We have 15 crystals that contain oxygen and want one with a band gap of 3.77 eV, give or take 0.20 eV. The band gap is calculated with PBE+D4, using CP2K, for one crystal at a time. Keep in mind that the structures were not relaxed with the same method: the relaxation was done with r2SCAN.

To guide the search we use the mean atomic mass, already known for each candidate and listed below.

```
candidate,mean atomic mass (u)
CdO (rock salt),64.20
Sb2O3 (Fdd2),58.30
Mg2SiO4 (Pbam),20.10
Mg2SiO4 (spinel),20.10
Zn3CdO4 (I-42m),46.57
MgCdO2 (P4/mmm),42.18
Mg2SiO4 (Pnma),20.10
MgCd3O4 (Pm-3m),53.19
Na2TeO3 (Pma2),36.93
ZnCO3 (R-3c),25.08
MgO (rock salt),20.15
LaLuO3 (P2_1/m),72.38
Au2O3 (Fdd2),88.39
CaZn3O4 (I-42m),37.53
In2O3 (Fdd2),55.53
```

We can use what is known about crystals that contain oxygen. In earlier results, those with a higher mean atomic mass mostly had a smaller band gap, and we choose the next candidate accordingly.

The first candidate is Mg2SiO4 (Pnma), and its band gap comes out as 4.90 eV.

To bring the result down, we pick a crystal with a higher mean atomic mass, namely Na2TeO3 at 36.93 u. The calculation gives 2.60 eV.

Fitting a straight line through the last two points, we aim for a mean atomic mass of about 28.37 u. That leads us to ZnCO3 (25.08 u), which gives 3.71 eV.

This crystal meets the target of 3.77 eV within the tolerance, so it is the one we were looking for. The search took three runs.